### Which of the crystals of three elements has the band gap we want

The question is which of 14 crystals of three elements reaches a band gap of 7.378 eV, give or take 0.100 eV. Each candidate gets its own LDA calculation in GPAW 26.7.0. The structures themselves were relaxed beforehand with HSE06. We start from the mean atomic mass of each candidate, which is already known:

```
candidate  structure  mean atomic mass (u)
AlSiP3          Pnma                  29.6
LuYN2          P-3m1                  73.0
CuInS2          R-3m                  60.6
GaCuSe2        I-42d                  72.8
YCuO2       P6_3/mmc                  46.1
B2SbAs          P3m1                  54.6
SrCaO2          R-3m                  39.9
Na3VTe4        P-43m                  78.8
Ga8Sb7P         P3m1                  90.1
Pb3TeSe2        P2/m                 151.2
Mg4Te3S           Cm                  64.0
YAgO2       P6_3/mmc                  57.2
BaSiF6          R-3m                  34.9
GaCuS2          R-3m                  49.3
```

In crystals of three elements, the trend from earlier results is that the band gap is mostly smaller where the mean atomic mass is higher. We'll let that guide the choice.

Our first calculation is for Ga8Sb7P, and it gives 0.000 eV. Too low. Next is BaSiF6, whose mean atomic mass is lower at 34.9 u, and it gives 7.339 eV. So the search stops here: this crystal is the one, found after two runs.